Calculations with PBE+D3(BJ) in VASP are carried out on 9 point defects in crystals that contain lead, one at a time, to find one with a maximum gap near the Fermi level of 1.30 eV, within 0.05 eV. Earlier calculations provide the distance to the site's neighbours for every candidate, as summarised in the following table.

\begin{tabular}{lrrr}
\hline
candidate & crystal structure & defect & mean distance to neighbours (Å) \\
\hline
ZnPb3O4 & P4mm & 16.7\% In & 2.22 \\
CdPbTe2 & R3m & In-doped, cell of 28 atoms & 2.90 \\
SnPb2I4Br2 & P3m1 & Te-doped, cell of 36 atoms & 3.12 \\
PbI2 & CdI2 type & Ga-doped, −0.75\% biaxial strain in the (0001) plane, cell of 27 atoms & 3.02 \\
SnPb2I6 & P-3m1 & Te-doped, cell of 36 atoms & 3.11 \\
CdPbI4 & P3m1 & Au-doped, cell of 24 atoms & 3.01 \\
SnPbI4 & R-3m & 25\% Te & 3.04 \\
SnPbO2 & P4/nmm & 12.5\% N, +1.6\% biaxial strain in the (001) plane & 2.29 \\
ZnPbSeS & P3m1 & In-doped, cell of 32 atoms & 2.65 \\
\hline
\end{tabular}

Previous calculations on point defects in crystals that contain lead show a tendency for the maximum gap near the Fermi level to be larger when the distance to the site's neighbours is larger. This tendency informs the choice of the next candidate.

Starting with In-doped ZnPbSeS, the result obtained is 0.45 eV. The value lies below the target. The search therefore moves to Te-doped SnPb2I4Br2, whose distance to the site's neighbours of 3.12 Å is larger, and obtains 1.60 eV. A straight line through the last two results places the target at a distance to the site's neighbours of about 3.00 Å. Of the remaining candidates, Au-doped CdPbI4 comes closest, at 3.01 Å, and gives 1.18 eV. On a linear estimate from the last two results, the target corresponds to a distance to the site's neighbours of about 3.04 Å. The candidate nearest to this is SnPbI4 with 25% Te, at 3.04 Å, and the calculation gives 1.28 eV. This is the crystal that was sought, and the search concludes here.